The question here is the biaxial strain in the (010) plane at which Cd8Ni3Ir3 (C2/m) attains a volume per atom of 17.73 Å³, within 0.02 Å³, and it is answered by calculations with SevenNet-0 in SevenNet. Runs could be performed at 0, +0.8, +1.6 and +2.4 % and at no other settings.

At +2.4 %, the first run yields 18.03 Å³. Here the value was too high, and stretching a crystal usually gives it more volume. The next setting chosen on that basis was +1.6 %, giving 17.93 Å³. The last two runs, joined by a straight line, point to about 0.00 %. The closest available setting, 0 %, gives 17.73 Å³. The result falls within the tolerance, which concluded the search.